Setting the volume per atom of HfTiCN (Pm) by variation of strain along [001] under uniaxial stress

Calculations with PBEsol, performed in VASP 6.6.1, were used to establish at which strain along [001] under uniaxial stress the volume per atom of HfTiCN (Pm) came to 10.892 Å³ within a tolerance of 0.008 Å³. Runs were possible only at the following settings: -0.8, 0, +0.8 and +1.6 %.

The first run, at -0.8 %, gave 10.730 Å³. The current value was too low, and because stretching a crystal usually gives it more volume, the search turned to the side this implied. At 0 % the result was 10.783 Å³. Drawing a straight line through the two most recent results gave an estimate of about +1.65 %. At +1.6 %, the nearest setting available, the value was 10.892 Å³. The value was within the tolerance, so the search concluded after three runs.